**Finding the share of Ge replaced by C that gives Si5Ge3Sn2 (Cm) the wanted lattice parameter c**

Goal: the share of Ge replaced by C that brings the lattice parameter c of Si5Ge3Sn2 (Cm) to 9.48 Å, within 0.06 Å. Each run is a calculation with r2SCAN in VASP. The setup allows runs at 0, 33.3, 66.7 and 100 %, with no settings in between or beyond these.

Starting at 0 %, the calculation gives 9.91 Å.

The value from the first run, taken at an end of the range, was too high. The settings left to try all lie on the same side of it. Of these, 33.3 % is next, with a result of 9.49 Å. That meets the target: at 33.3 % the value is 9.49 Å, close enough to 9.48 Å. The search took two runs.